**Search among crystals that contain titanium for a target formation energy**

Which of 13 crystals that contain titanium has a formation energy of -0.91 eV/atom within 0.09 eV/atom? Candidates are calculated one after the other with PBEsol in VASP.

The following table lists the candidates with their mean atomic masses, which are known beforehand.

| candidate | structure | mean atomic mass (u) |
|---|---|---|
| TiSnO4 | Pmn2_1 | 38 |
| TiTaAlRu | Pmmm | 89 |
| TiMo | CsCl type | 72 |
| TiRu2W | P4/mmm | 108 |
| Hf3Ti3Si2C4 | P3m1 | 65 |
| Ti3C2N | P-3m1 | 30 |
| Sr3TiNb2O9 | P-3m1 | 43 |
| Zr2Ti2Si5Ge3 | C2 | 53 |
| TiAlAg | P6_3/mmc | 61 |
| SrTiZn4Sb4 | P2/m | 88 |
| TiNiIrRu | P4mm | 100 |
| TiAlIrW | F-43m | 113 |
| TiCoNiSi6 | P3m1 | 37 |

Among crystals that contain titanium, a higher mean atomic mass has mostly been found together with a higher formation energy in earlier results. This trend is used to select candidates.

Starting with TiTaAlRu, the result is -0.36 eV/atom. Since the value is above the target, TiMo is chosen next for its lower mean atomic mass of 72 u. It yields -0.05 eV/atom. For TiMo, the value shifted in the wrong direction. The mean atomic mass therefore does not determine the result alone, and further candidates are needed. Since the value is above the target, Sr3TiNb2O9 is chosen next for its lower mean atomic mass of 43 u. It yields -3.09 eV/atom. From a straight line through the two most recent results, the target lies at a mean atomic mass of about 64 u. The next run is therefore Hf3Ti3Si2C4 (mean atomic mass 65 u), giving -0.90 eV/atom. This meets the target of -0.91 eV/atom, so the search ends with this crystal after four runs.